# A computational search of crystals that contain oxygen for a specified density

The density is to be calculated, candidate by candidate, for 13 crystals that contain oxygen until one matches 5.004 g/cm³ within 0.100 g/cm³. All runs use PET-OMat-S in UPET. Known values of mean atomic mass for the candidates are as follows.

| candidate | structure | mean atomic mass (u) |
|---|---|---|
| Li2NbSbO6 | R-3 | 32 |
| LiO2 | Pnnm | 13 |
| CuHgPb2O4 | P4/mmm | 93 |
| NbIr2MoO8 | Pm | 58 |
| Na2TaNbO6 | R-3 | 42 |
| HfPbO3 | I4/m | 87 |
| Hf2SiSnO8 | I-4m2 | 53 |
| Cr2TlBiO6 | Pmm2 | 61 |
| BaSrZrHfO6 | F-43m | 59 |
| W2TeO9 | Cm | 53 |
| NbNO | I4_1md | 41 |
| TaV4FeO12 | Cmmm | 35 |
| LiScCu2O4 | P4/mmm | 30 |

Among crystals that contain oxygen, previous calculations indicate that those with a higher mean atomic mass tend to have a higher density. The search uses this trend. We start with BaSrZrHfO6, which gives 6.678 g/cm³. Too high: the next candidate needs a lower mean atomic mass. TaV4FeO12, at 35 u, yields 5.456 g/cm³. Drawing a straight line through the last two results suggests a mean atomic mass near 26 u. The nearest remaining candidate is LiScCu2O4 (30 u), giving 4.837 g/cm³. A straight line through the last two results puts the target at a mean atomic mass of about 31 u. Of the remaining candidates, Li2NbSbO6 comes nearest (32 u) and gives 4.946 g/cm³. No further candidates need to be examined, since this crystal meets the tolerance.